# Share of Sn replaced by Ge as a control on the lattice parameter b of Sn2Sb (P2)

We search for the share of Sn replaced by Ge that brings the lattice parameter b of Sn2Sb (P2) to 25.01 Å within 0.05 Å, using PET-OMAD-S in UPET. Runs are available at 0, 12.5, 62.5, 87.5 and 100 % and at no other setting.

We start at 100 % and obtain 23.37 Å.

Because the first run sits at an extreme setting and falls short of the target, every remaining candidate lies on one side of it. The next run uses 87.5 % and yields 23.50 Å.

Still short of the target, we push on in the same direction to 62.5 %, which gives 23.87 Å.

The last step goes the right way but not far enough, so we continue to 12.5 %. It gives 24.88 Å.

The change points the right way but falls short. We go on to 0 % and obtain 25.00 Å.

This falls inside the tolerance, and no further run is needed.